Which of 12 crystals of space group Pmn2_1 that contain arsenic has a lattice parameter c of 5.8636 Å, within 0.0200 Å? To answer this, the lattice parameter c is calculated for one candidate at a time with PBE in the unnamed code. The search is guided by the mean atomic mass, known for all candidates and given below.

```
candidate   mean atomic mass (u)
CuAgAs2Se2                 79.87
CuAgAs2Te2                 96.08
InNi2As                    76.78
FeMoAs2                    75.41
Ni2SiAs                    55.10
AlInAs2                    72.91
CuAgAs2S2                  64.23
OsAsP                      98.71
GaAlAs2                    61.64
AlBAs2                     46.91
AlNi2As                    54.82
AlCoCuAs                   56.10
```

The choice is guided by earlier results for crystals of space group Pmn2_1 that contain arsenic: within that group, those with a higher mean atomic mass mostly show a larger lattice parameter c.

The first calculation, for CuAgAs2Te2, yields 6.0041 Å. This is too high, so the next candidate has a lower mean atomic mass: CuAgAs2Se2, with 79.87 u. It gives 5.8461 Å. The crystal sought has therefore been found, after two runs.